## Minimum direct gap of Na2WO4 (spinel) and the pressure required for a given value

This entry determines, by calculations with PBE in VASP 6.6.1, the pressure that brings the minimum direct gap of Na2WO4 (spinel) to 5.301 eV within 0.020 eV. Only the settings 0, 5, 10 and 20 GPa may be used for the runs.

The first calculation, at 5 GPa, yields 5.164 eV. Since the result is too low and its trend with the setting is not yet known, a further run follows at 0 GPa, with 4.924 eV. Drawing a straight line through the two latest results gives roughly 7.9 GPa. The run is made at 10 GPa, the nearest available, and returns 5.238 eV. Further along in the same direction, at 20 GPa, the result is 5.291 eV. This falls within the tolerance of the target, so the search ends.

Table of runs, in order of execution:

| pressure (GPa) | minimum direct gap (eV) |
|---|---|
| 5 | 5.164 |
| 0 | 4.924 |
| 10 | 5.238 |
| 20 | 5.291 |